### Searching crystals that contain zinc for a given mean nearest-neighbour distance

Among 10 crystals that contain zinc, one is wanted with a mean nearest-neighbour distance of 1.699 Å, give or take 0.030 Å. The mean nearest-neighbour distance comes from LDA calculations in VASP, run for one candidate at a time. Below is the mean atomic mass of each candidate, known beforehand.

| candidate | structure | mean atomic mass (u) |
|---|---|---|
| La2ZnGaAg4 | R-3m | 105.55 |
| ZnSe | rock salt | 72.18 |
| ZnCdSeS | R3m | 72.21 |
| LiZnN | half-Heusler | 28.78 |
| GdZn | CsCl type | 111.31 |
| Zn5CdSe3S3 | Cm | 64.37 |
| Zn2AlGa2InO8 | Pm | 38.57 |
| MgZn2CdO4 | P3m1 | 41.43 |
| ZnGeH6 | R-3 | 18.01 |
| ZnPtSi2 | P-3m1 | 79.16 |

For crystals that contain zinc, earlier results point to a simple pattern: the mean atomic mass and the mean nearest-neighbour distance tend to rise together. A higher mean atomic mass mostly means a larger mean nearest-neighbour distance, and the choice follows from that.

1. First up is Zn5CdSe3S3, with a result of 2.356 Å.
2. That is too high, so the next candidate has a lower mean atomic mass: ZnGeH6, with 18.01 u. It gives 1.697 Å.

So this is the crystal in question, and the search stops after two runs.